The mean nearest-neighbour distance of Al2Ga4As5P (Cm) should come to 2.470 Å (tolerance 0.002 Å). The biaxial strain in the (100) plane is varied, and each setting is calculated with PET-OMat-S in UPET. The available settings are -1.5, 0, +1.5 and +3 %, and no others can be run.

Beginning with 0 %, the value comes out at 2.454 Å. Stretching a crystal usually moves its atoms apart. With the value too low, that points to +1.5 % as the next setting. Result: 2.465 Å. Continuing past the last setting, +3 % is tried and yields 2.470 Å. This meets the target of 2.470 Å. Search ends.